My aim was a crystal with a volume per atom of 11.057 Å³, within 0.800 Å³, chosen from 9 crystals of space group I-4m2. I calculated each candidate's volume per atom in turn with PBEsol in SIESTA 5.4.2. The mean atomic mass is already known for all candidates, as listed here:

```
candidate  mean atomic mass (u)
Y2ScInN4                  49.20
SrMnAuAs2                 97.87
Ge5SnPb4                 131.07
Hf2SiGeO8                 48.81
Si9Sn                     37.15
HfTiO4                    48.39
In2GeTe4                 116.10
Al2GaP3                   36.10
HfSi2SnO8                 40.11
```

Earlier results for crystals of space group I-4m2 show that those with a higher mean atomic mass mostly have a larger volume per atom, and I used this to guide my choice.

I began with HfTiO4 and got 12.606 Å³.

That is too high, so next comes a crystal with a lower mean atomic mass: HfSi2SnO8, with 40.11 u. It gives 10.823 Å³.

With this, the search is over: this crystal is the one I was after.